We look among 11 films with (001) faces that contain oxygen for a minimum direct gap of 3.6 eV within 0.1 eV, calculating one candidate after another with PBEsol in GPAW. The table lists the mean nearest-neighbour distance of every candidate, as known from earlier calculations.

| candidate | crystal structure | film | mean nearest-neighbour distance (Å) |
|---|---|---|---|
| TaAlSeO3(001) | – | 10 Å, Se at the surface | 1.9805 |
| Sr2PdO3(001) | Immm | 19.1 Å | 2.1675 |
| MgTa2O6(001) | P4_2/mnm | 9.2 Å | 1.8877 |
| TiGe2O6(001) | C2/c | 5.2 Å | 1.7920 |
| SrCa2O3(001) | – | 14 Å, Sr at the surface | 2.3858 |
| ZrO2(001) | – | 8 Å, O at the surface | 1.9869 |
| CaSeO4(001) | I4_1/a | 5.8 Å | 1.7770 |
| HfSO(001) | P2_13 | 8.5 Å | 2.1462 |
| HfTiO4(001) | P2_1 | 10.1 Å | 1.9695 |
| CaSO4(001) | Cmcm | 3.5 Å | 1.6402 |
| Mg3Zn2O5(001) | Immm | 7.5 Å | 2.0476 |

The choice is guided by earlier results for films with (001) faces that contain oxygen: a larger mean nearest-neighbour distance mostly means a smaller minimum direct gap.

Start with HfTiO4(001): 2.7 eV. Too low, hence MgTa2O6(001), with mean nearest-neighbour distance 1.8877 Å, which is smaller. It gives 2.6 eV. MgTa2O6(001) moves away from the target, so mean nearest-neighbour distance is not the only factor. Continuing. As the value falls short of the target, a crystal with a smaller mean nearest-neighbour distance is chosen next. This is CaSeO4(001), at 1.7770 Å, and the result is 3.7 eV. The result meets 3.6 eV within the tolerance, and this crystal is the one looked for.